Which of 8 crystals that contain hydrogen has a band gap of 6.55 eV, within 0.20 eV? We calculate the band gap for one candidate at a time, with r2SCAN in VASP. The structures themselves were not relaxed here. That was done before, with HSE06+D3.

We already know the mean atomic mass of all candidates. Here it is.

```
candidate   structure  mean atomic mass (u)
H4CN2O        P-42_1m                   7.5
H4SeCN2       P-42_1m                  15.4
H3C4S3N        P2_1/c                  14.7
SiH9C3Cl       P2_1/m                   7.8
H2C9S2I2N2        P-1                  26.8
H4CSN2        P-42_1m                   9.5
H4SeCN2        Pmc2_1                  15.4
H11C16N3          P-1                   8.2
```

The choice follows a trend seen in earlier results for crystals that contain hydrogen. In these crystals, the band gap mostly falls as the mean atomic mass rises. A higher mean atomic mass usually means a smaller band gap.

H4CSN2 comes first. It gives 4.06 eV. That is too low. So the next crystal should have a lower mean atomic mass. We pick SiH9C3Cl, with 7.8 u. It gives 6.42 eV. That matches the target of 6.55 eV. The search ends here, after two runs.